Screening crystals that contain calcium for a target maximum zone-centre phonon frequency without LO shift

Candidates from 15 crystals that contain calcium are calculated one by one with PET-OMAD-S in UPET until one has a maximum zone-centre phonon frequency without LO shift of 233.7 cm⁻¹ within 10.0 cm⁻¹. The table gives the known mean atomic mass of each candidate.

| candidate | structure | mean atomic mass (u) |
|---|---|---|
| CaAuBi | half-Heusler | 148.68 |
| CaMgTe4 | P2_1/c | 95.80 |
| CaCd2Sb2 | P-3m1 | 101.68 |
| CaAuAs | half-Heusler | 103.99 |
| CaLi3GaTe4 | P-43m | 71.22 |
| CaAl2Si2 | P-3m1 | 30.04 |
| CaMgO2 | R-3m | 24.10 |
| Ca4Li2PbBi | R-3m | 73.80 |
| SrCa3S | Pm-3m | 47.98 |
| CaBr2 | Pnnm | 66.63 |
| CaMgC2O6 | R-3 | 18.44 |
| CaGe | Cmcm | 56.35 |
| Sr3Ca3Au2Hg2 | Amm2 | 117.82 |
| Sr2CaBi2 | P-3m1 | 126.66 |
| Ca2MgSe3 | P-3m1 | 56.90 |

For crystals that contain calcium, earlier results indicate that the maximum zone-centre phonon frequency without LO shift is mostly lower where the mean atomic mass is higher. This guides the choice. The first candidate, CaGe, gives 218.1 cm⁻¹. A lower mean atomic mass should raise the result, so SrCa3S (47.98 u) is calculated next, giving 225.7 cm⁻¹. This result is within tolerance of the target, so this is the crystal sought.